Search over strain along [001] under uniaxial stress for a target minimum direct gap of BaTiO3 (P4mm)

This search looks for the strain along [001] under uniaxial stress at which BaTiO3 (P4mm) reaches a minimum direct gap of 4.065 eV, within 0.006 eV. I ran the calculations with GLLB-SC in GPAW 26.7.0. The crystal structures were relaxed beforehand with PBEsol. In this setup, runs are possible only at -1, -0.5, 0, +0.5 and +1 %.

At 0 %, the first result was 4.094 eV. The value is above the target. To find the direction, I tried +1 %, which gave 4.150 eV.

A straight line through the last two runs reaches the target at about -0.52 %. The nearest available setting is -0.5 %, which gave 4.063 eV. The result lies within the tolerance of the target, so no further runs are needed.

For reference, I collect every run from this section below, in the order they were carried out.

```
strain (%)  minimum direct gap (eV)
0                             4.094
1                             4.150
-0.5                          4.063
```